Density across crystals that contain phosphorus: locating a wanted value

The task is to find which of 16 crystals that contain phosphorus has a density of 8.5 g/cm³, within 0.1 g/cm³. The density is calculated for one candidate at a time with PBE in VASP. The following table gives the known mean atomic mass of each candidate.

```
candidate    structure  mean atomic mass (u)
PC           rock salt                    21
ScIn3SbP        P4/mmm                    90
Al3BP4           P-4m2                    27
InP          CsCl type                    73
Al5GaP6           P3m1                    33
AlGa3P4          I-42m                    45
Si2P             P-6m2                    29
Ga4P3N           P-43m                    48
Ni2HgP2         I4/mmm                    76
BP2             P6/mmm                    24
AlP2              Fddd                    30
Ga3InP4          I-42m                    56
AsP2       cubic Laves                    46
Al5P2            P-3m1                    28
Ga3P2            P-3m1                    54
ScAlSbP3         P-6m2                    48
```

For crystals that contain phosphorus, earlier results suggest that the density is mostly higher when the mean atomic mass is higher. The choice of candidates follows this trend. The search begins with Ga4P3N, whose density is 4.4 g/cm³. Too low, so we choose a higher mean atomic mass. The next candidate is Ni2HgP2 (76 u), which gives 8.6 g/cm³. Its result is within the tolerance, so the search stops here with this crystal as the answer.